Search among crystals of two elements for a given effective hole mass

The question is which of 11 crystals of two elements reaches an effective hole mass of 0.7 mₑ, within 0.1 mₑ. Each candidate is calculated in turn, with PBE+D3(BJ) in CP2K. These calculations start from structures relaxed with another method, PBEsol.

The band gap of every candidate is known from earlier calculations:

```
candidate          band gap (eV)
KI (rock salt)              4.01
Li3N (P6_3/mmc)             1.25
BaO2 (I4/mmm)               2.19
Li3As (P6_3/mmc)            0.67
SiC3 (Imm2)                 0.55
KCl (rock salt)             5.23
AlN (wurtzite)              4.19
BP (zinc blende)            1.36
Li3P (P6_3/mmc)             0.72
GaP (zinc blende)           1.61
Li3Sb (P6_3/mmc)            0.44
```

Earlier results for crystals of two elements show a trend. Those with a larger band gap mostly have a larger effective hole mass. This guides the choice of candidates. The search starts with BaO2. Result: 2.9 mₑ. The last result is too high, so the search moves to a smaller band gap. Li3Sb (0.44 eV) gives 0.4 mₑ. A straight line through the last two results puts the target at a band gap of about 0.65 eV. Of the candidates left, Li3As comes nearest with 0.67 eV, and it gives 0.5 mₑ. The last result is too low, so the search moves to a larger band gap. Li3N (1.25 eV) gives 1.1 mₑ. A linear estimate places the target near a band gap of 0.86 eV. The next candidate is Li3P (0.72 eV), the closest of those remaining, with a result of 0.6 mₑ. This crystal is the one sought. The search ends.